Which of 11 crystals that contain zinc has a band gap of 1.654 eV, within 0.100 eV? Candidates are calculated one at a time, using LAK in VASP. Before these calculations, each structure was relaxed with r2SCAN. The table below gives the known mean atomic mass of each candidate.

| candidate | mean atomic mass (u) |
|---|---|
| MgZn (Pmma) | 44.84 |
| Zn5Te4S (R3m) | 86.94 |
| Zn3Se2S (P3m1) | 64.36 |
| Zn2CdWO6 (Imm2) | 52.30 |
| ZnSn2Pb3Se6 (P4mm) | 116.52 |
| Lu2Zn17 (R-3m) | 76.92 |
| MgZnSiO4 (Cm) | 25.97 |
| HfZn4SiO8 (I-4) | 42.58 |
| ZnPb2S3 (Immm) | 95.99 |
| Mg5ZnO6 (Cmmm) | 23.57 |
| HfZnBi (Pmmn) | 150.95 |

Earlier results cover crystals that contain zinc. In these, the band gap is mostly smaller where the mean atomic mass is higher. The search uses this as a guide.

Candidate one is Zn5Te4S. Result: 1.145 eV. Too low. Lu2Zn17, with a lower mean atomic mass of 76.92 u, comes next. It yields 0.000 eV. Lu2Zn17 breaks the rule of thumb. Its result lies further from the target. So the mean atomic mass is not all that counts. To bring the value up, we pick a crystal with a lower mean atomic mass: MgZnSiO4, at 25.97 u. This gives 3.217 eV. Fitting a straight line to the last two points gives a mean atomic mass of about 50.72 u. Zn2CdWO6, at 52.30 u, is the nearest match left. It yields 1.638 eV. This is the crystal sought. The search ends.